**Finding the uniaxial strain along z that gives Ag2O (Pn-3m) a chosen energy above the undeformed crystal**

The task here is to find the uniaxial strain along z that brings the energy above the undeformed crystal of Ag2O (Pn-3m) to 0.6 meV/atom, with a tolerance of 0.2 meV/atom. The answer comes from calculations with PBE using the unnamed plane-wave code. Calculations are available only at the following settings: +0.6, +1.2, +1.8, +2.4 and +3 %.

At +2.4 %, the first calculation gives 2.4 meV/atom. The value so far is too high. Since the energy rises as the crystal is deformed further, the next setting should lie on the side this indicates, so we try +1.2 %. It gives 0.6 meV/atom. With this, the target of 0.6 meV/atom is met within the tolerance, and the search is complete.